# Which of the crystals that contain hafnium has the wanted formation energy

To find a crystal with a formation energy of −0.48 eV/atom, within 0.05 eV/atom, among 14 crystals that contain hafnium, we calculate the formation energy of the candidates one by one, with PET-OMat-S in UPET. The table below gives the mean nearest-neighbour distance of the candidates, as found in earlier calculations.

```
candidate      structure  mean nearest-neighbour distance (Å)
CaHfCu10          P6/mmm                               2.5401
Hf3InN4            Pm-3m                               2.2945
Hf6Ga2Mo           P-62m                               2.8187
ZrHfPt4            F-43m                               2.8027
HfMo2CN2            P3m1                               2.1755
HfTiSi2             Pmmm                               2.6805
ZrHfMo2Si2        Pmc2_1                               2.5980
Hf2Ti3C2N3           R3m                               2.1908
Hf4Cr2CN           P-3m1                               2.4146
Ba2Mg3ZrHfCo2         Pm                               2.8240
ZrHf2W3N6            P-6                               2.0776
Hf7V               P-6m2                               3.0114
HfTiPb2S6           Amm2                               2.4288
HfCrSiC              R3m                               2.2126
```

Among crystals that contain hafnium, a larger mean nearest-neighbour distance has mostly gone with a higher formation energy in earlier results. We use this to decide which candidate to try.

We start with Hf7V, which gives 0.10 eV/atom. That is too high, so we turn to a crystal with a smaller mean nearest-neighbour distance: HfTiSi2, whose mean nearest-neighbour distance is 2.6805 Å. It gives −0.47 eV/atom. So this is the crystal in question, and no further candidates need to be checked.